Calculations with rev-vdW-DF2 in VASP are used to determine the pressure at which the density of TiPtTe2Se2 (P-3m1) equals 7.73 g/cm³, within 0.03 g/cm³. The settings at which a calculation may be performed are restricted to 0, 1, 2, 3 and 4 GPa.

At 0 GPa, the calculation yields 7.57 g/cm³.

It is known that pressure raises the density. With the current value too low, the setting is therefore moved to 1 GPa, and 7.73 g/cm³ is obtained.

Since this lies within the tolerance, no further run is needed.